The aim here is to find the pressure at which the lattice parameter a of Sr2TiSnO6 (P4/mmm) reaches 5.54 Å, within 0.01 Å. Calculations with rigid-ion Morse in LAMMPS 22 Jul 2025 provide the answer. Runs are available at 0, 3, 6 and 9 GPa and at no other settings.

To begin with, a run at 6 GPa gives 5.57 Å.

It is known that pressure usually shortens the lattice parameters. Since the value found so far is too high, the search shifts accordingly to 9 GPa, where the result is 5.54 Å.

That is within the tolerance, so the search ends there, after two runs.